At what biaxial strain in the (0001) plane does the mean nearest-neighbour distance of AlFeBi2O6 (R3) equal 2.027 Å to within 0.001 Å? This is determined by MACE-MPA-0 calculations in MACE. Calculations are available only at the following settings: -0.75, 0, +0.75 and +1.5 %.

Run 1: at 0 %, result 2.023 Å.

It is known that stretching a crystal usually moves its atoms apart. With the present value too low, the next run uses +0.75 % and gives 2.027 Å.

The result, 2.027 Å at +0.75 %, lies within the tolerance. The search ends after two runs.